Goal: a lattice parameter a of 4.425 Å for Cd2TeSe (P3m1), within 0.005 Å, by adjusting the share of Se replaced by S. All runs use Stillinger-Weber in LAMMPS. The workflow only runs at a fixed set of settings, so I can choose among 0, 25, 50, 75 and 100 % and no other values.

My first run is at 75 % and gives 4.358 Å. That is too low, and one run does not tell me which way to go, so I make a second run at 25 %. It gives 4.403 Å. Drawing a straight line through the last two points, I expect the target at about 1 %. The run at 0 %, the nearest setting, gives 4.424 Å. This result is close enough to the target of 4.425 Å, and I end the search after three runs.